In this example, runs with PBEsol in the unnamed plane-wave code are made at different settings of biaxial strain in the (001) plane until the in-plane stress of YPtSb (half-Heusler) lies within 0.4 GPa of -2.1 GPa. Only the settings -2, -1, +1 and +2 % can be computed.

We begin at +1 %, which yields 1.9 GPa. The value so far is too high. Since more stretching needs more tensile stress, the next setting is -2 %, which gives -4.1 GPa. From a linear estimate based on the last two runs, the target should be reached at roughly -1.0 %. The nearest available setting is -1 %, so the next run is made there. It gives -2.0 GPa. The target is reached within the tolerance after three runs, and the search ends here.